# Picking out one of the films that contain tungsten by its surface energy

Here we have 16 films that contain tungsten, and we want the one whose surface energy is 3.016 J/m², within 0.080 J/m². We'll compute surface energy candidate by candidate with PBEsol in VASP 6.6.1.

Here is the mean nearest-neighbour distance of each candidate, from earlier calculations:

```
candidate,crystal structure,film,mean nearest-neighbour distance (Å)
TiV2W(110),Heusler,8.7 Å,2.5452
WMoN2(100),Imm2,8.5 Å,2.1086
WSi2(110),I4/mmm,6.8 Å,2.5300
TaWO4(010),Cmmm,10.6 Å,1.9672
TiW2(001),Fmmm,13.3 Å,2.6664
WMoO4(010),Cmmm,7.0 Å,1.9364
Ta2WSi6(001),C222,6.5 Å,2.5618
WMo6(110),C2/m,8.6 Å,2.5879
TaW2Mo(010),Cmm2,9.0 Å,2.7023
WSnTe2S2(110),Imm2,16.1 Å,2.5230
TiAl4W(010),Amm2,5.7 Å,2.6802
ZrWSi(010),Ima2,9.4 Å,2.5612
CoW(11-20),WC type,5.4 Å,2.4468
WO2(100),rutile,9.9 Å,1.9368
W5Mo(010),Cmmm,6.7 Å,2.6734
IrW(100),Pmma,11.1 Å,2.6587
```

So to pick the next candidate, we lean on what earlier results show for films that contain tungsten: those with a larger mean nearest-neighbour distance mostly have a higher surface energy.

1. The first candidate is Ta2WSi6(001), which gives 2.502 J/m².
2. This is too low. A crystal with a larger mean nearest-neighbour distance is next. This is TaW2Mo(010), with a mean nearest-neighbour distance of 2.7023 Å. It gives 3.221 J/m².
3. A straight line through the last two results puts the target at a mean nearest-neighbour distance of about 2.6622 Å. The closest remaining candidate is IrW(100), at 2.6587 Å, and it gives 3.033 J/m².

This crystal fits, and the search ends after three runs.